## Finding a crystal with a given formation energy among crystals of space group I-42m

The question here is which of 12 crystals of space group I-42m has a formation energy of -0.52 eV/atom, to within 0.08 eV/atom. We calculate the formation energy for one candidate at a time with LDA in CP2K.

The table below lists the volume per atom for each candidate, taken from earlier calculations.

| candidate | volume per atom (Å³) |
|---|---|
| Rb2HgSnTe4 | 33.795 |
| AlIn3S4 | 22.456 |
| LaTi2O6 | 12.322 |
| Cu2HgSnSe4 | 23.596 |
| K2GaInSe4 | 25.386 |
| ZnGa2SiAs4 | 21.531 |
| RbAg2SbTe4 | 33.837 |
| Zn2AlAgS4 | 19.428 |
| KTl2AsO4 | 18.295 |
| Al2GaInN4 | 11.558 |
| GaInTl2Se4 | 25.491 |
| Ti2InAgO6 | 10.692 |

Among crystals of space group I-42m, a larger volume per atom has mostly gone with a higher formation energy in earlier results. We use this to choose the next candidate.

1. The first candidate is Ti2InAgO6, and its formation energy comes out as -2.37 eV/atom.
2. Too low, then, so we look for a larger volume per atom and pick GaInTl2Se4 (25.491 Å³). The result is -0.51 eV/atom.

The result meets the target of -0.52 eV/atom, so this is the crystal we wanted.